**Finding the right share of Sn replaced by Ge for the volume per atom of YPtSn (half-Heusler)**

In this part we want to find the share of Sn replaced by Ge at which the volume per atom of YPtSn (half-Heusler) reaches 24.2 Å³, within 0.1 Å³. To answer this we ran calculations with r2SCAN in the unnamed code. The runs were limited to 0, 25, 50, 75 and 100 %, so no other settings were available to us.

The first run, at 75 %, gives 22.6 Å³.

The value is below the target, but from a single run we do not know in which direction to move. A second run at 50 % gives 23.1 Å³.

We moved in the right direction, just not far enough. Going on to 25 % gives 23.6 Å³.

The last step went the right way but not far enough, so we went on to 0 %. It gives 24.2 Å³.

We stopped here, since this result is within the tolerance. In total the search took four runs.